Target: minimum direct gap of 1.88 eV for GaP (zinc blende), within 0.03 eV. Setting to vary: biaxial strain in the (110) plane. Calculations with HLE16 in VASP. Relaxation was done separately, with r2SCAN. Settings are limited to -1, 0, +1 and +2 %. Other values cannot be run.

First calculation at 0 % gives 2.33 eV.

Over the target. A second setting is needed, +2 %. Result is 1.90 eV.

This meets the target of 1.88 eV. Done after two runs.